Which of 10 crystals of space group P-43m that contain oxygen has a density of 6.2 g/cm³, within 0.2 g/cm³? We calculate the density with PET-OMat-S in UPET 0.3.1, one candidate at a time. We already have the mean atomic mass for all candidates. They are listed here.

\begin{tabular}{lr}
\hline
candidate & mean atomic mass (u) \\
\hline
ZnCd3O4 & 58 \\
Hf3SnO8 & 65 \\
Zn4TeO3 & 55 \\
Hf3TiO8 & 59 \\
CrReO4 & 50 \\
NaLi7O4 & 11 \\
ZrHf3O8 & 63 \\
MgZn3O4 & 36 \\
Mg3ZnO4 & 25 \\
Zn4Te3O & 83 \\
\hline
\end{tabular}

Earlier results for crystals of space group P-43m that contain oxygen show that a higher mean atomic mass mostly goes with a higher density. This guides the choice. First candidate: Zn4TeO3. Result: 5.8 g/cm³. Since the result is too low, we choose a crystal with a higher mean atomic mass. This is Hf3TiO8, at 59 u. Its result is 9.1 g/cm³. Since the result is too high, we choose a crystal with a lower mean atomic mass. This is ZnCd3O4, at 58 u. Its result is 6.1 g/cm³. This is the crystal we wanted. It took three runs.